The aim of this search is the biaxial strain in the (11-20) plane that brings the band gap of Al3SbAs2 (P3m1) to 0.795 eV within 0.050 eV. All runs use r2SCAN in VASP. The crystal structures used here had already been relaxed with PBE before I ran these calculations. My runs are restricted to -4.5, -3, -1.5 and 0 %.

My first calculation was at 0 %. The result is 1.046 eV. Since the first value, taken at one end of the available settings, was too high, the remaining candidates all lie on a single side. Next comes −1.5 %, and it gives 0.934 eV.

On a linear estimate through the last two runs, the target lies at about −3.4 %. I used −3 %, the nearest available, and obtained 0.665 eV. The results for −3 % and −1.5 %, two neighbouring settings, bracket the target of 0.795 eV, but both are outside the tolerance, so the search ends without a match. My closest result is 0.665 eV, for −3 %. A straight line between the two results meets the target at about −2.3 %.